## Thickness of a film with (100) faces as a means of setting the work function of Fe2As (P4/nmm)

The question taken up next concerns Fe2As (P4/nmm): which thickness of a film with (100) faces gives it a work function of 4.540 eV, to within 0.004 eV? It is settled by calculations with PBE in GPAW 26.7.0. Calculations are available at 3.7, 5.5, 7.3 and 9.2 Å and at no other settings.

We begin at 9.2 Å, where the calculation yields 4.568 eV.

The first run was placed at one end of the range of settings, and its result came out too high. Only settings on one side are left to try, so the search moves to 7.3 Å, which gives 4.543 eV.

Here the result agrees with the target of 4.540 eV to within the tolerance, and the search closes after two runs.